## Finding the share of O replaced by N that gives AgO (P4_2/mmc) the wanted lattice parameter a

Problem: at which share of O replaced by N does the lattice parameter a of AgO (P4_2/mmc) reach 3.232 Å, to within 0.001 Å? We answer this with PET-MAD-S 1.6 calculations in UPET. Keep in mind that calculations are available only at 0, 6.25, 12.5 and 25 %, so the answer has to be one of these settings.

The calculation at 12.5 % comes out at 3.219 Å. Too low. To learn which direction helps, we make a second run at 25 % and obtain 3.209 Å. The direction was wrong. On the other side, at 6.25 %, we find 3.225 Å. Not far enough yet. A run further along, at 0 %, yields 3.232 Å. This meets the target of 3.232 Å within the tolerance, so no further runs are needed.